**A search over biaxial strain in its plane for a chosen ionisation energy of InSe (single layer)**

Calculations with HSE06@PBE in GPAW 26.7.0 were used to determine at which biaxial strain in its plane the ionisation energy of InSe (single layer) came to 6.383 eV, within 0.010 eV. Relaxation of the crystal structures had been carried out beforehand with PBEsol. The calculations were restricted to the settings -1.5, -0.75, 0, +0.75 and +1.5 %, and no other values were accessible.

The first run, at 0 %, gave 6.425 eV. Too high a value had been obtained, and with only one run the direction was unclear. At −1.5 %, the second run gave 6.519 eV.

A linear estimate from the last two runs put the target at about +0.67 %, so the next run was made at the nearest available setting, +0.75 %. It gave 6.381 eV. Since this fell within the tolerance, the search stopped after three runs.